## A target longitudinal speed of sound among crystals of space group P4mm

We search 12 crystals of space group P4mm for a longitudinal speed of sound of 5.73 km/s. The tolerance is 0.10 km/s. Candidates are calculated one at a time with MACE-MPA-0 in MACE 0.3.16. Each candidate's mean atomic mass is known in advance, as follows:

| candidate | mean atomic mass (u) |
|---|---|
| CoCu2Pt | 95.3 |
| Ti3CoRuMo | 66.6 |
| FeBiSO2 | 65.8 |
| KLaTiRuO6 | 42.3 |
| TiTaNbIr9 | 171.0 |
| AlNiCuAg | 64.3 |
| CoCu3Sb2 | 82.2 |
| HfTaNbRu3 | 125.9 |
| ZrTi2TaN4 | 53.0 |
| Al3NiIrRu | 72.2 |
| TiTaW2 | 149.1 |
| Mg2ZnCdO4 | 36.3 |

Earlier results on crystals of space group P4mm help here. Where the mean atomic mass is higher, the longitudinal speed of sound is mostly lower. The next candidate is chosen on this basis.

Starting with AlNiCuAg, we obtain 4.61 km/s. We are below the target. We pick a crystal with a lower mean atomic mass. That is Mg2ZnCdO4, with 36.3 u, and it gives 5.82 km/s. This crystal is the one sought. The search took two runs.